# Selecting from films that contain gallium a crystal with a wanted ionisation energy

Which of these 13 films that contain gallium reaches an ionisation energy of 5.625 eV, within 0.040 eV? Candidates are calculated singly with r2SCAN in the unnamed plane-wave code. All crystal structures had first been relaxed with PBEsol.

Below, band gap for each candidate, taken from earlier calculations.

```json
[
  {"candidate": "AlGaInAs3(110)", "crystal structure": "C222_1", "film": "16.5 Å", "band gap (eV)": 0.53},
  {"candidate": "AlGa4As4P(010)", "crystal structure": "Cm", "film": "7.9 Å", "band gap (eV)": 1.32},
  {"candidate": "AlGa4N5(10-10)", "crystal structure": "–", "film": "14 Å, Al at the surface", "band gap (eV)": 2.21},
  {"candidate": "GaInSb2(11-20)", "crystal structure": "P3m1", "film": "8.9 Å", "band gap (eV)": 1.14},
  {"candidate": "AlGaAg2As2I2(100)", "crystal structure": "C2", "film": "9.2 Å", "band gap (eV)": 0.87},
  {"candidate": "Ga5AsP4(11-20)", "crystal structure": "R3m", "film": "5.8 Å", "band gap (eV)": 0.55},
  {"candidate": "Ga3Sb2As(110)", "crystal structure": "Cmc2_1", "film": "4.1 Å", "band gap (eV)": 1.81},
  {"candidate": "AlGa2InO6(100)", "crystal structure": "–", "film": "13 Å, Al at the surface", "band gap (eV)": 2.65},
  {"candidate": "Ga3AlN4(010)", "crystal structure": "Cm", "film": "7.9 Å", "band gap (eV)": 2.39},
  {"candidate": "Ga2AsN(11-20)", "crystal structure": "R3m", "film": "3.6 Å", "band gap (eV)": 2.43},
  {"candidate": "GaIn3N4(11-20)", "crystal structure": "R3m", "film": "5.2 Å", "band gap (eV)": 0.75},
  {"candidate": "AlGaIn2Sb4(11-20)", "crystal structure": "P3m1", "film": "11.2 Å", "band gap (eV)": 1.13},
  {"candidate": "GaInAs2(11-20)", "crystal structure": "R3m", "film": "8.3 Å", "band gap (eV)": 1.37}
]
```

Earlier results for films that contain gallium show that a larger band gap mostly goes with a higher ionisation energy. This guides the choice. Candidate 1 is AlGa2InO6(100), which gives 6.854 eV. The result is above the target, so we move to a smaller band gap and take AlGaAg2As2I2(100), at 0.87 eV. Result: 5.036 eV. The last two results, on a straight line, meet the target at a band gap of about 1.45 eV. Nearest among those left: GaInAs2(11-20), 1.37 eV, giving 5.192 eV. This is too low, so a crystal with a larger band gap comes next: Ga3Sb2As(110), with a band gap of 1.81 eV. It gives 5.490 eV. A linear estimate places the target at about 2.01 eV in band gap. Of the remaining crystals, AlGa4N5(10-10) (2.21 eV) is nearest. Result: 5.639 eV. This is the crystal sought, found after five runs.